To find out at which pressure the effective electron mass of Se2C (P4_2/mnm) equals 0.56 mₑ to within 0.02 mₑ, a series of HSE06+D3 calculations was run in VASP. Only the settings 0, 2, 3 and 4 GPa were available for the runs.

The first run, at 0 GPa, gives 1.22 mₑ. Run one used an end setting and came out too high. That leaves settings on one side only. Next is 3 GPa, which gives 0.62 mₑ. The last step went in the right direction but not far enough, so the next run was made further on at 4 GPa, which gives 0.57 mₑ. As this falls within the allowed deviation from 0.56 mₑ, the search stopped here, having taken three runs in total.